We want a crystal with a minimum optical phonon frequency of 176 cm⁻¹, give or take 6 cm⁻¹, from a set of 10 crystals of space group Imm2. Each candidate gets its own LDA calculation in SIESTA. From earlier calculations, we already know the volume per atom of every candidate. The table lists them.

| candidate | volume per atom (Å³) |
|---|---|
| Ga3Sb2P | 25.2 |
| Al2GaSb3 | 28.6 |
| Cd4HgSe5 | 27.0 |
| TaNbBi2 | 22.2 |
| ZnCd2Hg2Te5 | 32.3 |
| TiNbMo2 | 15.7 |
| TaNbP2 | 15.3 |
| NbNiPt | 13.9 |
| GaIn2As2N | 21.1 |
| ZnCd2Hg2Se5 | 26.7 |

Earlier results for crystals of space group Imm2 show that those with a larger volume per atom mostly have a lower minimum optical phonon frequency. We use this to choose the next candidate.

1. We start with Al2GaSb3 and get 59 cm⁻¹.
2. The last result sits below the target. Next comes TiNbMo2, with its smaller volume per atom of 15.7 Å³, and it gives 177 cm⁻¹.

This crystal meets the target, and we stop.